Question: which of 10 crystals that contain platinum has a mean nearest-neighbour distance of 2.5587 Å, within 0.0200 Å? The mean nearest-neighbour distance is calculated with PBEsol in VASP, one candidate at a time. Candidates and their known mean atomic mass:

| candidate | structure | mean atomic mass (u) |
|---|---|---|
| Co4PdPt5 | P4/m | 131.8 |
| CoPt3SiGe3 | Pm | 111.3 |
| Cu6PtIr | P-6m2 | 96.1 |
| La3GaIn2Pt3 | Amm2 | 144.6 |
| PtSn | CsCl type | 156.9 |
| Pt3Ru | Cu3Au type | 171.6 |
| Cu2Pt3 | P-3m1 | 142.5 |
| YPt2Si2 | I4/mmm | 107.0 |
| Pd3Pt5Se8 | P1 | 120.4 |
| NiPd3Pt2SiGe2 | Pm | 104.6 |

For crystals that contain platinum, mean atomic mass and mean nearest-neighbour distance mostly rise together: a higher mean atomic mass, a larger mean nearest-neighbour distance. This guides which candidate comes next.

1. Starting with YPt2Si2 gives a mean nearest-neighbour distance of 2.5301 Å.
2. Below the target. A higher mean atomic mass is needed, so CoPt3SiGe3 comes next, with 111.3 u. Its result is 2.4023 Å.
3. The rule of thumb fails for CoPt3SiGe3. Its result lies further from the target. Other things than the mean atomic mass matter too. Search continues. A crystal with a higher mean atomic mass was required, since the result was too low. For Co4PdPt5, with 131.8 u, the calculation yielded 2.5499 Å.

This crystal meets the target. Done.